**On the biaxial strain in the (001) plane at which SiC3 (P-4m2) attains a set maximum zone-centre phonon frequency without LO shift**

Sought: the biaxial strain in the (001) plane at which the maximum zone-centre phonon frequency without LO shift of SiC3 (P-4m2) reaches 1037.0 cm⁻¹, within 3.0 cm⁻¹. This is answered by calculations with PBEsol in Quantum ESPRESSO. The available settings are limited to 0, +1.5, +3 and +4.5 %.

At 0 %, the first result is 1054.7 cm⁻¹. The result from the first run, made at one end of the settings, is too high. The search is thus confined to one side, and +3 % follows. The value obtained is 1018.6 cm⁻¹. The last two runs, joined by a straight line, point to about +1.5 %. At +1.5 %, the nearest available, 1036.3 cm⁻¹ is obtained. With this, the target of 1037.0 cm⁻¹ is matched within the tolerance. The search ends here.